The question is at which share of Mo replaced by Re the formation energy of Mo4Te3Se2S3 (Cm) reaches −0.3799 eV/atom, within 0.0200 eV/atom. Calculations with PBE+D3(BJ) in VASP are used to answer it. It should be recorded that runs were possible at 0, 25, 50, 75 and 100 % and at no other settings.

The series began at 100 %, with a result of −0.1803 eV/atom. Because the first run was made at the extreme setting and its result was too high, the search can proceed in one direction only. The run at 75 % followed and gave −0.2841 eV/atom. A linear estimate from the last two results places the target near 52 %. The run at 50 %, the closest setting available, gave −0.3852 eV/atom. The target is thus met within the tolerance, and the search concludes.

For reference, all runs are collected in the following table in chronological order.

```
share replaced (%)  formation energy (eV/atom)
100                                    −0.1803
75                                     −0.2841
50                                     −0.3852
```